We want to know the pressure at which NbSnSe2S2 (P3m1) has a density of 5.86 g/cm³, to within 0.03 g/cm³. The runs below were done with PBE+D3(BJ) in VASP 6.6.1. Keep in mind that runs exist for 0, 2, 4 and 8 GPa only.

The search begins with a run at 0 GPa. The result is 5.65 g/cm³.

Given that the value is too low and that pressure raises the density, the appropriate next setting is 4 GPa. It yields 6.06 g/cm³.

A straight line through the last two runs reaches the target at about 2.0 GPa. The nearest setting available is 2 GPa, which gives 5.88 g/cm³.

At 2 GPa we get 5.88 g/cm³, which is close enough to 5.86 g/cm³. The search is finished after three runs.

For reference, all of these runs are collected in the following table, in the order they were carried out.

| pressure (GPa) | density (g/cm³) |
|---|---|
| 0 | 5.65 |
| 4 | 6.06 |
| 2 | 5.88 |